### Determination of the isotropic strain at which PbS (rock salt) attains a prescribed width of the top valence band

At which isotropic strain does the width of the top valence band of PbS (rock salt) come to 4.27 eV, within 0.04 eV? Calculations with r2SCAN, carried out in the unnamed plane-wave code, are used to answer this. Only the settings -3, -2.5, -1.5 and 0 % are available for the runs.

A first run is made at 0 %. It gives 3.46 eV. The first run, at the extreme setting, gave a value that was too low, which leaves only one direction open. The run at -2.5 % comes next and yields 4.10 eV. Taking the last two runs and assuming a straight line, the target is expected near -3.16 %. The nearest possible setting is -3 %, and it gives 4.25 eV. This result is acceptable within the tolerance, which ends the search.